Among 10 crystals that contain cadmium, we look for a formation energy of −1.44 eV/atom, within 0.07 eV/atom. The formation energy of each candidate is calculated in turn, with PBEsol in VASP 6.6.1.

The table below lists the volume per atom of each candidate, taken from earlier calculations.

```
candidate            volume per atom (Å³)
Cd4SiSnO8 (F-43m)                    12.9
Li4Zn3CdAs4 (P-43m)                  17.8
Zn2CdHgTe4 (R3m)                     31.1
Cs2CdSeSO6 (R3m)                     17.9
Zn2Cd2TeS3 (Pm)                      24.0
ScVCd2O6 (P4/mmm)                    11.8
Mg5CdO6 (R3)                         12.5
Zn2CdHg3Se6 (P3m1)                   26.6
Zn4Cd4Te7Se (P3m1)                   30.2
BaCdW2O8 (I-4)                       14.5
```

We can use what is known about crystals that contain cadmium. In earlier results, those with a larger volume per atom mostly had a higher formation energy, and we choose the next candidate accordingly.

We start with Cd4SiSnO8. Its formation energy is −1.52 eV/atom.

Since we are below the target, we move to a larger volume per atom. The candidate is BaCdW2O8 (14.5 Å³), and it gives −2.22 eV/atom.

This is a reminder that volume per atom is only a guide. The result for BaCdW2O8 went the wrong way, and the search goes on. Since we are below the target, we move to a larger volume per atom. The candidate is Zn2Cd2TeS3 (24.0 Å³), and it gives −0.59 eV/atom.

From the last two results, a straight line suggests a volume per atom of roughly 19.0 Å³. Among the candidates still open, Cs2CdSeSO6 is closest with 17.9 Å³. It gives −1.48 eV/atom.

This result agrees with −1.44 eV/atom within the tolerance, and the search ends with this crystal after four runs.